We search 14 crystals that contain tungsten for one with a density of 8.05 g/cm³ within 0.10 g/cm³, calculating the density with PBE+D3(BJ) in GPAW for one candidate at a time.

The following table gives the mean atomic mass of each candidate, available before the search.

```
candidate          mean atomic mass (u)
NbWSe3S (P3m1)                    90.95
TiWTe2Se2 (P-6m2)                107.47
W3SnSe2S6 (Pm)                    85.04
W2SeS3 (P2/m)                     90.47
NbW2MoSe8 (P3m1)                  99.03
WMoS4 (Pmma)                      68.01
WSnS4 (P-6m2)                     71.80
WMoN2Cl2 (P-6m2)                  63.12
W3MoTe3Se4S (Pm)                 114.85
V2W2Se5S3 (Pm)                    80.05
W4SeS7 (Pm)                       86.56
TaWS4 (C2/m)                      82.17
TiWSeS3 (P3m1)                    67.81
W4As3Te2Cl3 (Pm)                 110.14
```

In earlier results for crystals that contain tungsten, the density is mostly higher where the mean atomic mass is higher. This guides which candidate we examine next.

For W2SeS3, the first candidate, we obtain a density of 8.35 g/cm³.

Since the result is too high, the next candidate has a lower mean atomic mass. For W3SnSe2S6 (85.04 u), we obtain 7.30 g/cm³.

Since the result is too low, the next candidate has a higher mean atomic mass. For W4SeS7 (86.56 u), we obtain 8.12 g/cm³.

This crystal therefore matches the target of 8.05 g/cm³, and the search stops after three runs.